This part asks at which share of Rb replaced by Cs the lattice parameter a of Rb3BrO (Pm-3m) comes to 5.8052 Å, with a tolerance of 0.0100 Å. To answer this, calculations were run with MACE-MPA-0 in MACE. Calculations can only be carried out at the following settings: 0, 16.7, 83.3 and 100 %.

The first run, at 0 %, gives 5.5566 Å.

Since the first result was too low and it came from the setting at the very end of the range, the search had to move in the only direction left. This led to 16.7 %, which gave 5.6064 Å.

From the last two runs, a straight line would reach the target near 83 %. Since the nearest available setting is 83.3 %, the next run uses it and gives 5.8015 Å.

This meets the target of 5.8052 Å within the tolerance, and the search ends.